Which pressure gives SrGeO3 (R32) a mean nearest-neighbour distance of 2.056 Å, within 0.004 Å? Runs with PBE in VASP are used to find it. Runs are available only at 0, 5, 10, 15 and 20 GPa.

The first setting is 10 GPa. It gives 2.016 Å. So far the result is too low. Because pressure usually brings the atoms closer together, the search moved to 5 GPa. That run gave 2.035 Å. From a straight line through the last two runs, the target lies at about -0.5 GPa. At 0 GPa, the nearest setting, the result is 2.057 Å. The search finished after three runs. The last result is within the tolerance.